## The pressure at which CuPd (CsCl type) has the wanted Fermi velocity

I looked for the pressure at which the Fermi velocity of CuPd (CsCl type) hits 3.144 ×10⁵ m/s (tolerance 0.010 ×10⁵ m/s), using MS-B86bl in VASP. Runs are only available at 0, 4, 8, 12 and 16 GPa.

First run at 0 GPa, result 3.085 ×10⁵ m/s. 8 GPa comes next, because the first run sat at the limit of the settings and fell short, leaving only one side. It gives 3.210 ×10⁵ m/s. A straight line through the last two runs reaches the target at about 3.8 GPa. The nearest available setting is 4 GPa, which gives 3.150 ×10⁵ m/s. Close enough to 3.144 ×10⁵ m/s, so that ends the search after three runs.